We searched for the strain along [0001] under uniaxial stress that brought the volume per atom of Ag (hcp) to 17.864 Å³, within 0.007 Å³, using PBE calculations performed with VASP. The grid of settings comprised -1, -0.5, 0, +0.5 and +1 % only.

A first calculation was made at +0.5 % and gave 17.934 Å³. The value obtained so far was too high. Since stretching a crystal usually gives it more volume, the next run used 0 %, which gave 17.896 Å³. A linear estimate from the last two runs placed the target near −0.42 %, so the next run was made at −0.5 %, the closest available setting. It gave 17.859 Å³. This lay close enough to the target of 17.864 Å³, and the search stopped after three runs.